Finding the biaxial strain in the (10-10) plane that gives Na2Sb4O11 (R-3c) a chosen volume per atom

Using PET-OMat-S+D3(BJ) in UPET, we look for the biaxial strain in the (10-10) plane at which Na2Sb4O11 (R-3c) has a volume per atom of 12.17 Å³, give or take 0.02 Å³. In this workflow the setting can take the values -1, 0, +1 and +2 % and nothing in between.

At 0 %, the first calculation gives 12.02 Å³. So far the result is too low, and stretching a crystal usually gives it more volume. The search therefore moves to +2 %, on the side that corrects this, and obtains 12.30 Å³. Fitting a straight line to the last two runs places the target at about +1.1 %. We take +1 %, the nearest available setting, which yields 12.16 Å³. This meets the target within the tolerance, and the search is complete after three runs.

The runs from this workflow are gathered in the table below, in the order of execution.

```
strain (%)  volume per atom (Å³)
0                          12.02
2                          12.30
1                          12.16
```